Target band gap among films that contain zinc

We search 16 films that contain zinc for a band gap of 1.940 eV within 0.100 eV. The band gap of each candidate is calculated separately with PBE in VASP.

We list the mean nearest-neighbour distance of the candidates in the table below. The values are taken from earlier calculations.

```
candidate        crystal structure                     film  mean nearest-neighbour distance (Å)
MgZnSeS(11-20)                P3m1                   12.1 Å                                 2.40
ZnAl4Pd(100)                  I422                    6.2 Å                                 2.55
ZnBeSe2(110)                 I-42d                    5.8 Å                                 2.25
ZnSiN2(100)                 Pna2_1                    7.9 Å                                 1.76
Zn2Al5(001)                   C2/m                    8.3 Å                                 2.73
Zn3Te2Se(10-10)                  –  11 Å, Se at the surface                                 2.54
Mg5ZnO6(100)                  C2/m                   19.2 Å                                 2.12
ZnTe(110)                        –   9 Å, Te at the surface                                 2.63
LiZn(111)                    Fd-3m                    7.1 Å                                 2.58
ZnHgPd2(101)                     –   9 Å, Hg at the surface                                 2.65
ZnCdTe2(11-20)                P3m1                    4.5 Å                                 2.65
Zn3HgS4(010)                    Cm                    7.9 Å                                 2.33
TiZnO3(0001)                   R-3                   14.1 Å                                 1.91
YZn4Au(11-20)               P6/mmm                    8.8 Å                                 2.70
Zn6Se5S(010)                    Cm                   12.1 Å                                 2.41
Mg2ZnO3(010)                  C2/m                    4.5 Å                                 2.03
```

We rely on a trend found in earlier results for films that contain zinc. A larger mean nearest-neighbour distance there mostly comes with a smaller band gap. This trend informs which candidate to try.

For Zn6Se5S(010), the first candidate, the band gap is 1.736 eV. Too low a result calls for a smaller mean nearest-neighbour distance. The candidate Zn3HgS4(010), at 2.33 Å, gives 1.923 eV. The target is met by Zn3HgS4(010), at 1.923 eV. In total, two runs were made.